A search among indium-doped crystals for a given substitution energy

To find a crystal among 9 indium-doped crystals whose substitution energy equals 5.2 eV within 0.2 eV, we calculated the substitution energy candidate by candidate using SevenNet-0+D3(BJ) in SevenNet. Earlier calculations provide the distance to the site's neighbours for each candidate, and these values are collected in the following table.

| candidate | crystal structure | defect | mean distance to neighbours (Å) |
|---|---|---|---|
| ZrSnS4 | P3m1 | In-doped, cell of 24 atoms | 2.62 |
| SiS2 | P2_1/c | In-doped, cell of 36 atoms | 2.47 |
| ScNbSi2O8 | I-4m2 | In-doped, cell of 36 atoms | 1.97 |
| SnS2 | CdI2 type | In-doped, cell of 27 atoms | 2.63 |
| Si3Ge3N8 | Cc | In-doped, cell of 28 atoms | 2.07 |
| CdCl2 | R-3m | In-doped, cell of 36 atoms | 2.57 |
| Zn5CdTe5S | P3m1 | In-doped, cell of 48 atoms | 2.80 |
| WMoS4 | P-6m2 | In-doped, cell of 24 atoms | 2.51 |
| MgZnO2 | P-4m2 | In-doped, cell of 32 atoms | 2.12 |

Since earlier results for indium-doped crystals show that a lower substitution energy is mostly found where the distance to the site's neighbours is larger, the search was directed accordingly.

We began with In-doped CdCl2, for which the calculation yields -0.2 eV.

This is below the target, so we turned to a crystal with a smaller distance to the site's neighbours, namely In-doped ScNbSi2O8 (1.97 Å), which gives 6.9 eV.

A straight line through the last two results puts the target at a distance to the site's neighbours of about 2.11 Å. Of those left, In-doped MgZnO2 comes nearest (2.12 Å), and it gives 0.7 eV.

Going by a linear estimate through the last two results, the target lies at a distance to the site's neighbours near 2.01 Å. Among the remaining crystals, In-doped Si3Ge3N8 is closest with 2.07 Å, and it gives 2.8 eV.

Taken together with the rule that guided the search, the results so far place the desired crystal at a distance to the site's neighbours between 1.97 Å and 2.07 Å. None of the candidates that remain untried falls within this interval, so the search ends here without a match. The closest value obtained was that of In-doped ScNbSi2O8, at 6.9 eV.